# Finding the biaxial strain in the (0001) plane that gives FePd (NiAs type) a wanted Fermi velocity

Our aim is to tune the biaxial strain in the (0001) plane until the Fermi velocity of FePd (NiAs type) equals 3.60 ×10⁵ m/s within 0.04 ×10⁵ m/s, with every step computed using PBE in CP2K. It should be kept in mind that the geometries come from a prior relaxation with PBEsol. Runs can be made at -2, -1, 0, +1 and +2 %, but not at values in between or beyond these.

We begin at 0 %, where the calculation yields 3.78 ×10⁵ m/s. The value so far lies above the target. Since one run cannot show the direction to go, we try +2 % next and obtain 3.47 ×10⁵ m/s. Drawing a straight line through the two latest results, we expect the target near +1.2 %. We therefore run at +1 %, the closest setting available, and obtain 3.61 ×10⁵ m/s. With this result inside the tolerance, the search stops, having taken three runs in total.